# RbNiCl3 (P6_3/mmc): steering its band gap with the biaxial strain in the (0001) plane

At which biaxial strain in the (0001) plane does the band gap of RbNiCl3 (P6_3/mmc) reach 0.780 eV, to within 0.007 eV? Calculations with PBEsol in VASP 6.6.1 answer the question. The available runs cover -3, -2, -1 and 0 % and nothing in between.

At 0 %, the first calculation yields 0.823 eV. The search began at one boundary of the settings, where the value proved too high. Moving to the only side left, it tries −2 % and finds 0.761 eV. Treating the change between the last two runs as linear, we expect the target near −1.4 %. The run at −1 %, the nearest available, gives 0.794 eV. The search ends without a match. The target, 0.780 eV, falls between the results for −2 % and −1 %, two adjacent settings, yet both miss it by more than the tolerance. The nearest result is 0.794 eV, from −1 %. Drawing a straight line between the two results puts the target at roughly −1.4 %.